Suppose we need the volume per atom of Al3Ga2InSb6 (P31m) to be 30.203 Å³, to within 0.030 Å³. At which strain along [0001] under uniaxial stress does that happen? Calculations with PBE in GPAW can tell us. Keep in mind that runs can only be done at the following settings: -3.6, -2.4, -1.2 and 0 %.

Starting at 0 %, the result is 30.875 Å³. So far the value is too high. Since stretching a crystal usually gives it more volume, the next setting should lie on the side this points to, so we try −1.2 %. It gives 30.642 Å³. Using a straight line through the two latest results, the estimate is about −3.5 %. The closest setting we can use is −3.6 %, and it yields 30.202 Å³. This result is close enough to the target of 30.203 Å³, and the search stops here after three runs.